## Finding a crystal with a given minimum direct gap among crystals that contain nitrogen

Among 17 crystals that contain nitrogen, the one with a minimum direct gap of 7.39 eV is to be found, to within 0.20 eV. The candidates are calculated one at a time in VASP with G0W0@PBEsol. Before these calculations, the crystal structures had been relaxed with PBEsol. The following table lists the mean atomic mass of each candidate, which is already known.

| candidate | structure | mean atomic mass (u) |
|---|---|---|
| InBN2 | P-4m2 | 38.41 |
| ScIn2BN4 | P3m1 | 42.68 |
| ScInN2 | P-4m2 | 46.95 |
| ScAl2N3 | P3m1 | 23.49 |
| ScGaN2 | P3m1 | 35.67 |
| MgSiN2 | R3m | 20.10 |
| NaNO3 | R-3c | 17.00 |
| AlN | wurtzite | 20.49 |
| In2BN3 | P3m1 | 47.08 |
| Al3InN4 | P3m1 | 31.47 |
| ScAl2InN4 | P3m1 | 33.72 |
| ScInN2 | R-3m | 46.95 |
| YAl3Ga2N6 | P3m1 | 32.78 |
| Sc3Al2GaN6 | Cm | 28.55 |
| MgMoN2 | P6_3/mmc | 37.07 |
| ZrHfN2F2 | P-4m2 | 55.95 |
| GaAl3N4 | P-43m | 25.84 |

Earlier results for crystals that contain nitrogen show that those with a higher mean atomic mass mostly have a smaller minimum direct gap. This is used to guide the choice of the next candidate.

First, Sc3Al2GaN6 is calculated, and a value of 4.16 eV is found. The result lies below the target. For this reason NaNO3 is taken next, as its mean atomic mass is lower (17.00 u). A value of 7.47 eV is obtained. This crystal is therefore the one that was looked for, and the search is complete.